For 11 crystals that contain sodium, the aim is to find one with a minimum direct gap of 1.1 eV (tolerance 0.2 eV). The minimum direct gap was obtained one candidate at a time, using r2SCANh in VASP 6.6.1. Structural relaxation was done separately with PBEsol, and the relaxed structures were used as input. The mean atomic mass is already known for every candidate and is listed below.

```
candidate   structure  mean atomic mass (u)
NaLiS        P6_3/mmc                  20.7
Na2Te3           Cmce                  85.8
BaNaCeSbO6      F-43m                  51.8
NaI         CsCl type                  74.9
Na2LiScF6       Fm-3m                  21.2
KNa2ScF6        Fm-3m                  24.4
NaLaTi2O6      P4/mmm                  35.4
Na2Se3         Cmc2_1                  56.6
NaAsF6          Fm-3m                  26.5
Na2ScCuF6       Fm-3m                  26.8
Na2S3          Cmc2_1                  28.4
```

Earlier results for crystals that contain sodium indicate that those with a higher mean atomic mass mostly have a smaller minimum direct gap, and the choice was guided by this.

Na2Se3 was calculated first and gives 1.4 eV. This is too high, so a crystal with a higher mean atomic mass is taken next: NaI, with a mean atomic mass of 74.9 u. It gives 3.8 eV. For NaI, the result went the wrong way despite its mean atomic mass. Other factors besides mean atomic mass clearly play a part, so further candidates are calculated. To bring the result down, Na2Te3 was tried, having a higher mean atomic mass of 85.8 u. It gives 1.2 eV. This is therefore the crystal that was being looked for, with the target of 1.1 eV met within tolerance.